Data on crystals that contain arsenic: selection by volume per atom

Sought: a crystal among 13 crystals that contain arsenic whose volume per atom is 28.974 Å³, within 0.800 Å³. The volume per atom is obtained with rev-vdW-DF2 in VASP, for one candidate at a time. For all candidates, the mean atomic mass is known beforehand. The values are listed below.

\begin{tabular}{lrr}
\hline
candidate & structure & mean atomic mass (u) \\
\hline
GeAs2Se5C & P3m1 & 70 \\
ScInAsCl & R3m & 68 \\
GaBAsN & P-6m2 & 42 \\
InB2AsN2 & P3m1 & 40 \\
Al3B2AsN6 & P3m1 & 22 \\
B4AsN3 & P-6m2 & 20 \\
As2S3 & Pnma & 49 \\
Sn2AsBr & Pmn2\_1 & 98 \\
CuAsH4 & Cmmm & 24 \\
BAs & Fmm2 & 43 \\
WSiAs2O8 & Pm & 41 \\
Sr2Sn2As3Cl3 & Cm & 74 \\
SiAs2Se5C & P3m1 & 65 \\
\hline
\end{tabular}

A trend known from earlier results for crystals that contain arsenic was used: a higher mean atomic mass mostly goes with a larger volume per atom.

First, BAs is calculated, giving a volume per atom of 18.825 Å³.

The last value lies below the target. Moving to a higher mean atomic mass, GeAs2Se5C (70 u) is calculated, and 20.597 Å³ is obtained.

Since the value is too low, a candidate with a higher mean atomic mass is chosen. Sn2AsBr (98 u) gives 29.304 Å³.

The target 28.974 Å³ is thereby met, so this crystal was taken as the one looked for.